Goal: find the share of Se replaced by Te that gives W3MoSe4S4 (Pm) a lattice parameter a of 5.72 Å, to within 0.01 Å. Each run is an r2SCAN+D3(BJ) calculation in VASP. The available settings are 0, 25, 50, 75 and 100 %. No other settings can be run.

First run: 0 %, giving 5.60 Å. The first run used an end setting and gave a value that was too low. Only settings on one side remain. The next is 50 %, which gives 5.68 Å. From the last two runs, a straight line hits the target at roughly 75 %. At 75 %, the closest setting, the result is 5.72 Å. This lies within the tolerance of the target. The search took three runs.